Task: which of 11 crystals of four elements has a band gap of 3.036 eV, within 0.100 eV? We calculate the band gap with rSCAN in GPAW 26.7.0, one candidate at a time. The structures used here come from an earlier relaxation with PBEsol, which is another method. The table below lists the known mean atomic mass of each candidate.

| candidate | structure | mean atomic mass (u) |
|---|---|---|
| ScHf2TaO8 | I-4 | 59.24 |
| GaInSbP | P3m1 | 84.32 |
| InTl2BiF6 | Fm-3m | 84.65 |
| Na3CaLaSe4 | P-43m | 62.65 |
| MgZnSn2O6 | R3 | 42.31 |
| AlGa2BN4 | P-42m | 29.16 |
| ZnHgTeSe | P3m1 | 118.14 |
| Sc2ZrPbO6 | I-42m | 48.43 |
| TiAlTlAs2 | P-4m2 | 85.81 |
| AlGaInP3 | Imm2 | 50.74 |
| TaW2CN2 | P-6m2 | 98.11 |

For crystals of four elements, earlier results show that a higher mean atomic mass mostly goes with a smaller band gap. We use this to pick the next candidate.

The first candidate is ScHf2TaO8. The calculation gives 4.181 eV. The result is too high. Next comes a crystal with a higher mean atomic mass. We take GaInSbP (84.32 u) and get 0.000 eV. From the last two points, a straight line suggests a mean atomic mass near 66.11 u. We take Na3CaLaSe4, which has 62.65 u. The result is 2.962 eV. So this crystal is the one we wanted. We stop.